At which biaxial strain in the (100) plane does the minimum direct gap of Ba2TaBiO6 (Pmm2) reach 2.06 eV, give or take 0.01 eV? Calculations with vdW-DF2 in SIESTA can answer that. The possible settings are 0, +1.5, +3 and +4.5 %. Runs at other values are not an option.

To begin with, a run at 0 % gives 2.25 eV. The opening run sat at one end of the range of settings, and its value was too high. With only one direction left to explore, we move to +1.5 %, which produces 2.19 eV. The last two runs, joined by a straight line, reach the target at roughly +4.7 %. So the next run is at +4.5 %, the nearest setting available, giving 2.06 eV. This meets the target of 2.06 eV within the tolerance, so no further runs are needed. In all, the search took three runs.